This entry follows a search through 14 crystals of four elements for a volume per atom of 13.9 Å³, within 0.3 Å³. Each candidate is calculated in turn with PBE+U, using VASP 6.6.1. The mean atomic mass is already known for every candidate and is listed below.

```
candidate    structure  mean atomic mass (u)
Mn3Cu2TeO8        R-3m                    39
V3Mn4PbO12         R-3                    39
MgAl8Co3O16      P-4m2                    24
BaFeC2O6          R-3c                    31
Ba2Tl2NiO6        Aea2                    76
LaNd3Mn4O12         Pm                    49
TaFeAgO4        P4_322                    58
ZrTlCoF7          Cmcm                    49
Ba3VO4F         I4/mcm                    61
Ti2MnAgF11        C2/m                    31
EuCoNiBi2       P4/nmm                   138
Li2CoOF3          C2/m                    21
Ba2ZrVO6        I4/mmm                    51
LiCr2Cu3F12       Cmmm                    29
```

In earlier results for crystals of four elements, the ones with a higher mean atomic mass have mostly had a larger volume per atom too. We use this to pick the next candidate.

The search begins with Li2CoOF3, at 10.4 Å³. The result is below the target, so the next candidate should have a higher mean atomic mass. Ba2ZrVO6, with 51 u, comes out at 13.9 Å³. This crystal is the one we were after, and the search ends.